SrTi2PbO6 (Pmm2): which biaxial strain in the (010) plane gives a band gap of 1.983 eV, to within 0.008 eV? Calculations with PBE in CP2K should answer this. The crystal structures used here come from relaxations done with PBEsol. We are restricted to -2.25, -1.5, -0.75 and 0 %. Any other setting cannot be run.

First run at −2.25 %: 1.812 eV.
A value below the target at the end of the range leaves only one direction open. The run with −0.75 % comes next and gives 1.934 eV.
The last two runs, joined by a straight line, meet the target at roughly −0.15 %. Using 0 %, the nearest available, gives 1.980 eV.
That meets the target of 1.983 eV within tolerance. No further runs needed.